Calculations with VASP at the PBEsol level are used to find the pressure at which BaMnSb2 (I4/mmm) has a volume per atom of 27.568 Å³ ± 0.100 Å³. Calculations are available only at 0, 1, 2, 3 and 4 GPa.

Run 1: 0 GPa, result 28.731 Å³. 2 GPa is chosen next. The value so far is too high, and pressure lowers the volume per atom. The run with 2 GPa gives 27.555 Å³. This is within the tolerance, and the search ends.